Picking out one of the crystals of four elements by its maximum atomic spin moment

Which of 10 crystals of four elements has a maximum atomic spin moment of 4.2 μB, within 0.1 μB? To find out, we calculate the maximum atomic spin moment with PBEsol in VASP 6.6.1, one candidate at a time.

We begin with what earlier calculations tell us: the volume per atom of every candidate, shown in the table below.

| candidate | structure | volume per atom (Å³) |
|---|---|---|
| MnAl4HgSe8 | F-43m | 22.1 |
| SrEuSi2Ge2 | Imm2 | 22.2 |
| Ta2Co11NiMo2 | Amm2 | 11.3 |
| Mn3TlAuO8 | Cm | 11.4 |
| CrW2CN2 | Imm2 | 9.7 |
| FePb2BiO6 | P4/mmm | 13.6 |
| Rb2LiMoF6 | Fm-3m | 14.3 |
| Mn2CuSbSe4 | Cm | 23.2 |
| MnZnCd2Te4 | Cm | 31.5 |
| MnNi5CuPt | Pmmm | 11.4 |

For crystals of four elements, earlier results show that the volume per atom and the maximum atomic spin moment mostly rise together, so that a larger volume per atom goes with a larger maximum atomic spin moment. We used this trend to pick the next candidate.

The calculation for Mn2CuSbSe4, the first candidate, gives 3.9 μB. The result is below the target. Following the rule of thumb, we turn to a larger volume per atom and try MnZnCd2Te4 (31.5 Å³), which gives 4.2 μB. This is the crystal we were looking for, so the search ends here after two runs.